### In2PI (R3m): volume per atom against pressure

For In2PI (R3m), the volume per atom depends on the pressure. Using PBE+D3(BJ) in VASP 6.6.1, we search for the pressure that gives 32.9 Å³, within 0.1 Å³. Consider only 0, 0.5, 1 and 2 GPa, since runs at any other setting are not possible here.

Start with 0 GPa. The result is 33.8 Å³. The current result is too high. It is known that pressure lowers the volume per atom. The search therefore moves to 0.5 GPa, which gives 33.0 Å³. Since this agrees with the target 32.9 Å³ within the tolerance, the search stops here.